Among 11 crystals of space group R-3m that contain sulfur, which one has a volume per atom of 20.2 Å³? The tolerance is 0.4 Å³. Candidates are calculated one after another with PBEsol in VASP 6.6.1. The known mean atomic mass of each candidate is given in the following table.

```
candidate	mean atomic mass (u)
Zn4SnS5	54.1
Ge5Te2S3	71.5
Sn2TeS	99.3
Cd4SeS3	78.1
Mg4SnSe3S2	51.7
CuSbS2	62.4
Pb5Te2S3	138.7
Sn2SeS	87.1
Zn2SeS	60.4
Sn5Te2S3	94.5
Pb4SeS3	125.5
```

Earlier results indicate a rule for crystals of space group R-3m that contain sulfur. Those with a higher mean atomic mass mostly show a larger volume per atom. The search relies on this rule. Candidate one is Sn2TeS. Its calculated volume per atom is 27.1 Å³. The target is lower than this result. A candidate with a lower mean atomic mass is therefore chosen. Mg4SnSe3S2, at 51.7 u, gives 20.4 Å³. This crystal fulfils the target of 20.2 Å³. The search is complete.